**Search for a given change in volume per atom in point defects in crystals that contain tantalum**

Aim: among 12 point defects in crystals that contain tantalum, find one with a change in volume per atom of 0.591 %, within 0.100 %. Candidates are calculated one by one with PBE+D3(BJ) in the unnamed plane-wave code. Earlier calculations give the distance to the site's neighbours of each candidate:

| candidate | crystal structure | defect | mean distance to neighbours (Å) |
|---|---|---|---|
| TaSeS | P3m1 | P-doped, cell of 36 atoms | 2.468 |
| Ta2NiS5 | Cmcm | 12.5% La | 2.861 |
| TaSnSe4 | P-3m1 | 6.25% As | 2.587 |
| TaMoTeS3 | P3m1 | V-doped, cell of 24 atoms | 2.404 |
| TaWSeS3 | P3m1 | 25% Nb | 2.512 |
| TaMoSe2S2 | P-6m2 | P-doped, cell of 24 atoms | 2.462 |
| TaMo3S8 | P-6m2 | 3.12% N | 2.011 |
| TaWSe3S | P3m1 | Nb-doped, cell of 24 atoms | 2.525 |
| TaW2MoS8 | Pmm2 | As-doped, cell of 24 atoms | 2.602 |
| HfTaSe3S | Cm | 25% Sb | 2.858 |
| TaMoSe4 | P-6m2 | P-doped, cell of 24 atoms | 2.413 |
| TaW3Se4S4 | P3m1 | Sb-doped, cell of 36 atoms | 2.721 |

For point defects in crystals that contain tantalum, earlier results suggest that the change in volume per atom is mostly larger where the distance to the site's neighbours is larger, so the choice follows the distance to the site's neighbours.

Starting with P-doped TaMoSe4, the calculated change in volume per atom is -1.187 %. The result is too low. Next comes Sb-doped TaW3Se4S4, whose distance to the site's neighbours is larger (2.721 Å). It gives 2.156 %. A straight line through the two latest results reaches the target at a distance to the site's neighbours of about 2.577 Å. Next is TaSnSe4 with 6.25% As, the closest left at 2.587 Å, giving -0.567 %. A straight line through the last two results puts the target at a distance to the site's neighbours of about 2.644 Å. Of those left, As-doped TaW2MoS8 comes nearest (2.602 Å) and gives 0.584 %. With this result the search has found its crystal, after four runs.